For CdCu4HgSn2Te8 (Amm2), we look for the pressure at which the minimum direct gap equals 1.20 eV within 0.01 eV. Each run uses SCAN0 in VASP. Before these calculations, we relax the crystal structures with r2SCAN. Our calculations admit no settings other than 0, 2, 4 and 8 GPa.

At 0 GPa, the starting point, the calculation yields 1.07 eV. With the first run at the outermost setting and its value too low, all remaining settings lie on a single side. The calculation therefore continues with 4 GPa, which yields 1.20 eV. This meets the target 1.20 eV within the tolerance and ends the search after two runs.